The aim is to find the share of As replaced by C at which the lattice parameter c of Al4As3P (Amm2) reaches 11.1444 Å, within 0.0100 Å. Calculations with PET-OMat-S in UPET are used to answer this. Calculations are available only at 0, 5.56, 8.33 and 16.67 %, so the question can be answered only for these settings.

At 5.56 %, the initial calculation yields 11.2497 Å. Because the value exceeds the target and one run gives no direction, the next calculation is made at 8.33 %, with the result 11.1986 Å. The direction of the last step was correct, but the target was not reached. Continuing to 16.67 % gives 11.1403 Å. That value is acceptable, and the search is complete.